The target was a density of 13.204 g/cm³ for Ta10Si3Ge3 (Fmm2), within 0.010 g/cm³, reached by varying the strain along [100] under uniaxial stress. The calculations used PET-OMat-S in UPET. Runs were possible only at -1, 0, +1 and +2 %.

At 0 %, the first run gave 13.337 g/cm³.

It is known that stretching a crystal usually lowers its density. Because the current value was too high, +2 % was chosen next. It gave 13.205 g/cm³.

As this lay within the tolerance, the search stopped here, having used two runs.